# Search among silver-doped crystals for a given substitution energy

Candidates are 11 silver-doped crystals. Want substitution energy at 2.3 eV, within 0.1 eV. PBEsol in VASP 6.6.1, one at a time.

The table lists the distance to the site's neighbours for each candidate. These values come from earlier calculations.

| candidate | crystal structure | defect | mean distance to neighbours (Å) |
|---|---|---|---|
| Y3Pd4 | R-3 | Ag-doped, cell of 28 atoms | 2.98 |
| Ti2VPt | Heusler | Ag-doped, cell of 32 atoms | 2.72 |
| ZnCd3Se2S2 | P3m1 | Ag-doped, cell of 32 atoms | 2.55 |
| MgS | NiAs type | Ag-doped, cell of 36 atoms | 2.64 |
| MgCdTe2 | P-4m2 | Ag-doped, cell of 32 atoms | 2.73 |
| SrF2 | fluorite | Ag-doped, cell of 24 atoms | 2.42 |
| Ba6Ni5O15 | R32 | Ag-doped, cell of 26 atoms | 2.14 |
| Al3Pd2 | C2/m | Ag-doped, −1.5% biaxial strain in the (11-20) plane, cell of 30 atoms | 2.71 |
| LaMg2 | cubic Laves | Ag-doped, cell of 24 atoms | 2.96 |
| LiRh2As | Heusler | Ag-doped, cell of 32 atoms | 2.58 |
| CuSe2 | Pnnm | Ag-doped, cell of 24 atoms | 2.68 |

Earlier results on silver-doped crystals: as the distance to the site's neighbours rises, the substitution energy mostly falls. A larger distance to the site's neighbours usually means a lower substitution energy. This guides which candidate to try.

First calculation, Ag-doped Y3Pd4: 1.0 eV. This is below the target, so a crystal with a smaller distance to the site's neighbours is next: Ag-doped MgCdTe2, with 2.73 Å. It gives 2.3 eV. Ag-doped MgCdTe2 meets the target with 2.3 eV. Done after two runs.